Search among crystals that contain magnesium for a target bulk modulus

This search covers 12 crystals that contain magnesium. The target is a bulk modulus of 230.8 GPa, within 6.0 GPa, calculated with PBEsol in VASP 6.6.1 for one candidate at a time.

The formation energy of every candidate is known from previous calculations and is tabulated as follows.

\begin{tabular}{lrr}
\hline
candidate & structure & formation energy (eV/atom) \\
\hline
Mg2CdTe2Se & P3m1 & -0.780 \\
Mg3Zn3Te2Se4 & Cm & -0.802 \\
Mg4HgS5 & R3m & -1.162 \\
MgCu2SiSe2S2 & Fmm2 & -0.629 \\
MgSiO3 & R3c & -2.771 \\
Mg3As2 & P-3m1 & -0.606 \\
Ca2MgSe3 & P-3m1 & -1.768 \\
Mg2AlGa3O8 & R-3m & -2.455 \\
Mg2PCl & P-6m2 & -0.946 \\
MgZn3CdSe5 & Imm2 & -0.740 \\
Rb2LuYMg8Sb8 & C2/m & -0.539 \\
Mg2ZnCdO4 & Amm2 & -1.932 \\
\hline
\end{tabular}

Within crystals that contain magnesium, earlier data show that crystals with a higher formation energy mostly have a lower bulk modulus. This is used to direct the search.

Starting with Mg3Zn3Te2Se4, the result is 50.1 GPa. Since the result is too low, MgSiO3 is chosen next for its lower formation energy of -2.771 eV/atom. The result is 233.4 GPa. This crystal fulfils the requirement. No further candidates are examined.